For La2H2C (I-4m2), the pressure is sought at which the change in volume per atom comes to -20.030 %, with a tolerance of 0.700 %. Each run is an r2SCAN calculation in VASP. Calculations are available only at 2, 4, 6 and 8 GPa.

Beginning at 4 GPa, the calculation returns -10.948 %. This is too high, and a single run does not show which direction lowers it, so a second run is made at 2 GPa. It gives -5.965 %. A linear estimate from the last two runs places the target near 7.6 GPa. The closest setting that can be used is 8 GPa, and it yields -20.018 %. The value falls within the tolerance, which ends the search after three runs.